### Search over pressure for the volume per atom of SnGeSiC (Pmm2)

Target: volume per atom of 17.628 Å³ for SnGeSiC (Pmm2), within 0.100 Å³. Setting to vary: pressure. Calculations with PBE+D3 in CP2K 2026.2. The available settings are 0, 4, 8 and 16 GPa. Nothing in between can be run.

Started at 0 GPa. Result: 18.422 Å³. The result is too high. From physics, pressure lowers the volume per atom. So the search goes to 8 GPa. It gives 17.034 Å³. From a straight line through the last two results: about 4.6 GPa. Nearest setting, 4 GPa, gives 17.652 Å³. This meets the target of 17.628 Å³. Done after three runs.